Finding the share of Mo replaced by Ta that gives WMo (Ama2) the wanted lattice parameter c

The question is simple to state: what share of Mo replaced by Ta gives WMo (Ama2) a lattice parameter c of 7.2536 Å, to within 0.0100 Å? Calculations with PBE in SIESTA provide the answer. I can only run the calculation at the following settings: 0, 25, 50, 75 and 100 %.

The first run, at 25 %, gives 7.2063 Å. The value so far is too low, but I do not yet know which way to go. A second run at 75 % gives 7.2945 Å. The linear estimate from the last two runs puts the target at about 52 %. The nearest setting I can use is 50 %, and there I get 7.2521 Å. That meets the tolerance, and the search is complete.